Which of 14 crystals that contain arsenic has a minimum direct gap of 0.9 eV, to within 0.1 eV? The minimum direct gap is obtained candidate by candidate from PBE calculations in ABINIT. Each candidate's volume per atom has been determined in earlier calculations. The values are as follows.

```
candidate,structure,volume per atom (Å³)
AlGa2AsP2,Imm2,21.8
Ca2AsF,P-3m1,24.2
Al4SbAs2P,P-42m,24.3
GaAlAs2,P-4m2,23.6
AlGaSbAs,P3m1,26.8
BAs,zinc blende,13.9
Li2ScAsS4,C2/m,18.1
Ga2AsP,P3m1,22.3
Ga5InAsP5,P3m1,22.3
NaAsSeS,R3m,22.1
Li3As,P6_3/mmc,16.1
AlInAs2,P-4m2,26.3
Mg2AsF,R3m,19.1
AlGaInAs3,Imm2,25.5
```

In earlier work on crystals that contain arsenic, crystals with a larger volume per atom were mostly found to have a smaller minimum direct gap. The search uses this tendency to select candidates.

For the first candidate, AlGaSbAs, the calculation gives 0.2 eV.

The value lies below the target. The search therefore moves to GaAlAs2, with a smaller volume per atom of 23.6 Å³, and obtains 0.9 eV.

The result matches the target of 0.9 eV within the tolerance, so this is the crystal that was looked for.